Aim: find which of 12 films that contain tellurium reaches an electron affinity of 4.16 eV, give or take 0.05 eV. Method PBE+D3, program GPAW 26.7.0, one crystal at a time. Before these calculations I had relaxed all crystal structures with PBEsol. For each candidate the band gap is already known from earlier calculations, as follows.

| candidate | crystal structure | film | band gap (eV) |
|---|---|---|---|
| TeO2(001) | P4_32_12 | 9.3 Å | 2.44 |
| CdTe(110) | zinc blende | 13.8 Å | 1.28 |
| Zn3TeSe2(110) | – | 12 Å, Te at the surface | 1.50 |
| Zn2TeSe(11-20) | P3m1 | 4.1 Å | 2.74 |
| HgZnTe2(11-20) | P3m1 | 6.7 Å | 1.61 |
| Cd2SnTeSe2(11-20) | P-3m1 | 4.2 Å | 1.40 |
| KAlTe2(101) | I4/mcm | 5.3 Å | 2.26 |
| Cd3TeSeS(010) | Cm | 8.7 Å | 1.53 |
| GeTe2O6(010) | P2_1/c | 6.9 Å | 2.70 |
| Zn2TeS(11-20) | P3m1 | 8.1 Å | 2.02 |
| BiSbTe2Se(010) | Cm | 6.4 Å | 0.20 |
| MgTe(10-10) | P6_3mc | 11.8 Å | 1.91 |

For films that contain tellurium, earlier results suggest that the electron affinity is mostly smaller where the band gap is larger. I pick candidates on that basis.

1. The first crystal I calculate is TeO2(001), with an electron affinity of 2.82 eV.
2. That is below the target. I move to a smaller band gap and take CdTe(110) (1.28 eV), which gives 3.95 eV.
3. The result is too low. Next is BiSbTe2Se(010), with a band gap of 0.20 eV, which is smaller. It gives 4.16 eV.

It matches 4.16 eV within the tolerance, so this is the crystal I wanted.